The aim is to find, among 10 films that contain sulfur, one with an ionisation energy of 4.780 eV, within 0.080 eV. Candidates are calculated one by one with r2SCAN in VASP 6.6.1.

The mean nearest-neighbour distance of each candidate is known from previous calculations:

| candidate | crystal structure | film | mean nearest-neighbour distance (Å) |
|---|---|---|---|
| GaCuS2(110) | I-42d | 7.5 Å | 2.2306 |
| ZrHfS4(100) | I-4m2 | 5.1 Å | 2.4149 |
| CsCSN(100) | Pnma | 7.9 Å | 1.7953 |
| MgS2(11-20) | R-3m | 3.9 Å | 2.1970 |
| MgS(10-10) | wurtzite | 3.5 Å | 2.3514 |
| K2S(111) | antifluorite | 4.3 Å | 3.2081 |
| Ag3PS4(100) | Pmn2_1 | 3.8 Å | 2.1711 |
| PbS(001) | rock salt | 11.8 Å | 2.7080 |
| CdS(110) | zinc blende | 12.4 Å | 2.5032 |
| KSbS2(001) | C2/c | 5.8 Å | 2.6017 |

For films that contain sulfur, previous results link a larger mean nearest-neighbour distance to a lower ionisation energy in most cases, which informs the next choice.

1. The search starts with MgS2(11-20), which gives 5.906 eV.
2. To bring the value down, KSbS2(001) is taken next, with a larger mean nearest-neighbour distance of 2.6017 Å. It gives 5.003 eV.
3. From the last two points, a linear estimate points to a mean nearest-neighbour distance of roughly 2.7016 Å. PbS(001), with 2.7080 Å, is the nearest candidate left. Its result is 4.644 eV.

After three runs, no match was found. The results so far and the rule that guided the search place the wanted mean nearest-neighbour distance between 2.6017 Å and 2.7080 Å, and no untried candidate falls in that range. The closest result was that of PbS(001), at 4.644 eV.